**Adjusting the biaxial strain in the (010) plane to set the band gap of Zn2As2O7 (C2/m)**

The target is a band gap of 2.21 eV for Zn2As2O7 (C2/m), with a tolerance of 0.01 eV. We vary the biaxial strain in the (010) plane and calculate each setting with revPBE in SIESTA 5.4.2. All structures used here were first relaxed with r2SCAN. For this question the available settings are -2, -1, 0, +1 and +2 %. Intermediate values cannot be run.

We start at +1 % and obtain 2.27 eV. Too high so far. We need a second point to see the trend, and a run at -1 % gives 2.39 eV.

Following a straight line through the last two runs leads to roughly +2.0 %. The closest available setting, +2 %, yields 2.21 eV. That is close enough to the target of 2.21 eV, and the search stops after three runs.